### Which strain along [0001] under uniaxial stress brings NaScO2 (R-3m) to the wanted uniaxial stress

You wanted to know at which strain along [0001] under uniaxial stress NaScO2 (R-3m) has a uniaxial stress of -3.95 GPa, to within 0.40 GPa. I ran PET-MAD-S 1.6+D3(BJ) in UPET 0.3.1 at several settings to find out. Keep in mind that the calculations can only be done at -2.4, -1.2, +1.2 and +2.4 %.

Starting at +1.2 %, the calculation gave 2.11 GPa. With the current value too high, and given that more stretching needs more tensile stress, the sensible next step was -1.2 %. It produced -2.01 GPa. A linear estimate from the last two runs gives about -2.3 %. Running at -2.4 %, the nearest setting available, gave -4.05 GPa. This lands close enough to the target of -3.95 GPa, and the search ended after three runs.